For Si (diamond), the question is which share of Si replaced by Ge gives a mean nearest-neighbour distance of 2.389 Å within 0.007 Å. It is answered with PET-MAD-S 1.6 calculations, run in UPET. Runs are possible at 0, 25, 50, 75 and 100 %, and not at any setting in between.

A first run is made at 25 %. It gives 2.371 Å.

This is too low. With only one run, the direction is not yet known, so a second run is made at 75 %. It gives 2.421 Å.

The last two results, joined by a straight line, reach the target at about 43 %. A run at 50 %, the nearest setting, gives 2.405 Å.

The target of 2.389 Å falls between the results for 25 % and 50 %, which are adjacent settings, and neither result is close enough. Of the two, 50 % comes nearest with 2.405 Å. Interpolating linearly, the target would be met at roughly 38 %.